Which of 10 crystals of space group P6_3/mmc has an effective hole mass of 0.44 mₑ, within 0.05 mₑ? To answer this, candidates are calculated one after another with LDA in FLEUR. All structures used here had first been relaxed with PBEsol. The band gap of each candidate is known from earlier calculations and is listed in the table below.

| candidate | band gap (eV) |
|---|---|
| BaLiAs | 0.78 |
| GaInO3 | 1.47 |
| C | 3.07 |
| NaNbSe2 | 0.43 |
| LiYO2 | 3.33 |
| ScAgO2 | 2.19 |
| Hf2SN2 | 0.76 |
| BaLiBi | 0.43 |
| Li3P | 0.59 |
| Na3P | 0.37 |

Among crystals of space group P6_3/mmc, a larger band gap has mostly come with a larger effective hole mass in earlier results. The search used this to decide which candidate to try.

ScAgO2 is calculated first, with a result of 1.42 mₑ. Because this is too high, we move to a smaller band gap and calculate Na3P, whose band gap is 0.37 eV. This gives 0.19 mₑ. A straight line through the last two results puts the target at a band gap of about 0.74 eV. Of the remaining candidates, Hf2SN2 comes nearest (0.76 eV), and it gives 0.43 mₑ. The result matches the target of 0.44 mₑ within the tolerance, so this crystal is the one sought.